A search of crystals of space group R3m for a specified band gap

Using WC in GPAW, the band gap is calculated for one candidate after another, in order to find which of 11 crystals of space group R3m reaches 2.7 eV within 0.1 eV.

For each candidate, the mean nearest-neighbour distance has already been calculated. The values are as follows.

| candidate | mean nearest-neighbour distance (Å) |
|---|---|
| AgGaS2 | 2.42 |
| InBN2 | 1.70 |
| GaBN2 | 1.65 |
| ScBN2 | 1.70 |
| GaInSb2 | 2.69 |
| SrAsH | 1.95 |
| NaSiNO | 1.78 |
| GaInAs2 | 2.51 |
| BaTiO3 | 2.07 |
| Cd2BiCl | 2.79 |
| CaZnO2 | 2.02 |

Among crystals of space group R3m, the band gap has in earlier results mostly fallen as the mean nearest-neighbour distance rises, and the search is guided accordingly. Starting with InBN2, the calculated band gap is 0.8 eV. The value is too low. Taking GaBN2 next, whose mean nearest-neighbour distance is 1.65 Å and thus smaller, gives 2.7 eV. The search is thus complete: this crystal meets the requirement within the tolerance.